Calculations with rev-vdW-DF2 in CP2K 2026.2 are used to locate the pressure at which Ge2BiSb3Te8 (Cm) has a lattice parameter a of 26.84 Å, within 0.03 Å. Calculations are available only at 0, 1, 2, 3 and 4 GPa.

The initial run is made at 0 GPa and gives 27.04 Å.

So far the value is too high. It is known that pressure usually shortens the lattice parameters. The next run accordingly used 2 GPa and obtained 26.65 Å.

From a linear estimate through the last two points, the target lies at about 1.0 GPa. The next run therefore uses 1 GPa and gives 26.85 Å.

The value falls within the tolerance, which ends the search after three runs.